The question is which of 10 crystals of space group I-4 that contain tellurium has a minimum direct gap of 1.17 eV, within 0.05 eV. We calculate the minimum direct gap one candidate at a time with HSE06 in the unnamed plane-wave code.

We already have the formation energy of every candidate from earlier calculations. The table sums it up.

| candidate | formation energy (eV/atom) |
|---|---|
| GaInHgTe4 | -0.42 |
| AlGaTe5 | -0.36 |
| CuAgHgSiTe4 | -0.22 |
| CdCuAgSiTe4 | -0.29 |
| MgGaInTe4 | -0.62 |
| LiAgB2Te4 | -0.09 |
| LiAl2AgTe4 | -0.68 |
| GaInCdTe4 | -0.50 |
| ZnCuAgSiTe4 | -0.28 |
| NaGa2AgTe4 | -0.54 |

Earlier work on crystals of space group I-4 that contain tellurium gives a useful rule of thumb: higher formation energy, mostly smaller minimum direct gap. That is what steers the next pick.

We start with GaInCdTe4. Its minimum direct gap is 1.80 eV.

Since the value is too high, we try ZnCuAgSiTe4, which has a higher formation energy of -0.28 eV/atom. Result: 1.00 eV.

From the last two runs, a linear estimate suggests a formation energy near -0.33 eV/atom. AlGaTe5 is closest among the rest at -0.36 eV/atom, and it comes out at 2.06 eV.

Linear estimate from the last two results: a formation energy of about -0.29 eV/atom. Among the candidates left, CdCuAgSiTe4 is closest (-0.29 eV/atom) and gives 1.16 eV.

That matches the target of 1.17 eV, and the search ends with this crystal.